Finding a crystal with a set minimum direct gap among crystals with the rock-salt structure

To find which of 10 crystals with the rock-salt structure reaches a minimum direct gap of 5.50 eV within 0.20 eV, we ran rVV10 calculations in the unnamed plane-wave code, one candidate at a time. The mean nearest-neighbour distance of each candidate was already known from earlier calculations and is listed below.

```
candidate,mean nearest-neighbour distance (Å)
TlF,2.80
BN,1.76
CsF,2.99
PbSe,3.12
PbTe,3.30
CaO,2.41
GeTe,3.05
PbS,3.02
MgO,2.13
InF,2.76
```

The choice followed earlier results for crystals with the rock-salt structure, in which a larger mean nearest-neighbour distance was mostly accompanied by a smaller minimum direct gap.

The search began with PbSe. Its minimum direct gap was 0.36 eV. The result fell short of the target, so we went to MgO, whose mean nearest-neighbour distance of 2.13 Å is smaller. It gave 4.47 eV. Following a straight line through the last two points, we aimed for a mean nearest-neighbour distance of about 1.88 Å. The nearest remaining crystal, BN at 1.76 Å, gave 5.69 eV. That matched the target of 5.50 eV, and no further crystals were checked.